**Search over biaxial strain in the (0001) plane for a wanted minimum direct gap of MgBr2 (CdI2 type)**

What biaxial strain in the (0001) plane brings the minimum direct gap of MgBr2 (CdI2 type) to 4.24 eV, within 0.01 eV? This was settled by calculations with PBE+D3(BJ), using VASP 6.6.1. No runs can be made at settings other than -1, -0.5, 0, +0.5 and +1 %.

A value of 4.38 eV was obtained from the first run, at 0 %.

Too high a value was obtained, and one run does not show which way to go. A second run at +0.5 % gave 4.31 eV.

From a straight line through the last two runs, the target is expected at about +1.00 %. The closest available setting is +1 %, and it gave 4.24 eV.

This lies within the tolerance, and the search was stopped after three runs.